### Controlling the density of TiCoSb (half-Heusler) with the biaxial strain in the (111) plane: a worked exercise

The task is to find the biaxial strain in the (111) plane that brings the density of TiCoSb (half-Heusler) to 7.546 g/cm³, within 0.010 g/cm³. Each run is a calculation with revPBE in Quantum ESPRESSO 7.5. Only the settings -3, -2, -1 and 0 % are available for the calculations.

The first run is at −1 %. It gives 7.377 g/cm³. The value so far is too low. We know that stretching a crystal usually lowers its density. This tells us which side to search. The next setting is −3 %, and it gives 7.548 g/cm³. The result agrees with the target 7.546 g/cm³ within the tolerance. We stop after two runs.